# Picking one of the crystals that contain selenium by its density

Here we ask which of 11 crystals that contain selenium comes within 0.20 g/cm³ of a density of 3.74 g/cm³. Calculations with rev-vdW-DF2 in VASP 6.6.1 are run for one candidate after another.

The following table gives the known mean atomic mass for every candidate.

| candidate | structure | mean atomic mass (u) |
|---|---|---|
| Ga3InTe2SeS | Cm | 86.3 |
| TeSe2 | C2/m | 95.2 |
| GePSe3 | C2/m | 68.1 |
| TiMoTe2Se2 | P3m1 | 92.8 |
| PtMoSe4 | P-6m2 | 101.2 |
| NbWSe4 | P-3m1 | 98.8 |
| Nb2W2Te3Se5 | P3m1 | 110.9 |
| Al3InSe4 | Cm | 64.0 |
| ZrTeSe | P3m1 | 99.3 |
| Ge2BiAsSe5 | P3m1 | 91.6 |
| AlPSe4 | I222 | 62.3 |

Earlier results for crystals that contain selenium show that those with a higher mean atomic mass mostly have a higher density as well. We use this to guide the choice among the candidates.

The first candidate is ZrTeSe, and its density comes out at 5.97 g/cm³.

The value lies above the target, so we turn to GePSe3, whose mean atomic mass of 68.1 u is lower. It comes out at 4.44 g/cm³.

Too high. The next candidate should have a lower mean atomic mass, so we pick AlPSe4, with 62.3 u, and get 3.75 g/cm³.

This is the crystal that meets the target, found after three runs.